Problem: which of 11 point defects in crystals that contain arsenic has a change in volume per atom of 1.35 %, within 0.08 %? The change in volume per atom is calculated with GFN1-xTB in tblite, one candidate at a time. From earlier calculations, the candidates have the distances to the site's neighbours shown in the table.

| candidate | crystal structure | defect | mean distance to neighbours (Å) |
|---|---|---|---|
| Al2AsP | R3m | In-doped, cell of 28 atoms | 2.6444 |
| Al3Ga3SbAs3P2 | P31m | Si-doped, cell of 36 atoms | 2.3780 |
| BAs | I-4m2 | 25% C, −0.8% biaxial strain in the (001) plane | 2.0655 |
| Al3AsP2 | P3m1 | Sn-doped, cell of 54 atoms | 2.5421 |
| Al5As4P | R3m | Cd-doped, cell of 30 atoms | 2.6832 |
| Al2GaAs3 | Imm2 | P-doped, cell of 30 atoms | 2.3992 |
| GaInAsP | P3m1 | Pb-doped, cell of 32 atoms | 2.6885 |
| Ga5InAs3P3 | Cm | 11.1% S | 2.5303 |
| Al4InAs2P3 | Imm2 | Ge-doped, cell of 30 atoms | 2.5368 |
| Al4As3P | Amm2 | Te-doped, cell of 64 atoms | 2.6099 |
| Ga3AlAs4 | I222 | Zn-doped, +0.5% biaxial strain in the (100) plane, cell of 32 atoms | 2.5449 |

Among point defects in crystals that contain arsenic, a larger distance to the site's neighbours has mostly gone with a larger change in volume per atom in earlier results, so the search uses this as a guide.

Candidate one, BAs with 25% C, has a change in volume per atom of −1.53 %.

Since the value is too low, the search moves to a larger distance to the site's neighbours. The choice is Ge-doped Al4InAs2P3 (2.5368 Å), which gives 0.11 %.

To bring the value up, Pb-doped GaInAsP is taken next, since its distance to the site's neighbours is larger (2.6885 Å). The result is 1.63 %.

From the last two results, a linear estimate points to a distance to the site's neighbours of about 2.6606 Å. Of the remaining crystals, In-doped Al2AsP, at 2.6444 Å, is nearest. It gives 1.49 %.

A straight line through the last two results puts the target at a distance to the site's neighbours of about 2.6003 Å. Of the crystals left, Te-doped Al4As3P comes nearest (2.6099 Å) and gives 1.36 %.

This is the crystal that was looked for, so the search ends here.